### SiGe7 (P3m1): choosing the biaxial strain in the (0001) plane to obtain a given mean nearest-neighbour distance

For SiGe7 (P3m1), the aim is a mean nearest-neighbour distance of 2.4866 Å, within 0.0010 Å, and the quantity to be varied is the biaxial strain in the (0001) plane. The calculations were carried out at the GFN1-xTB level in tblite. Calculations are, however, available only at -1, -0.5, 0, +0.5 and +1 %, so the answer must be drawn from these settings alone.

The first run, at 0 %, gives 2.4929 Å.
−0.5 % is the setting taken next. The reasoning is straightforward: the value is at present too high, and stretching a crystal usually moves its atoms apart. At −0.5 % the calculation gives 2.4864 Å.
As this is within the tolerance of the target, the search is complete, having required two runs in all.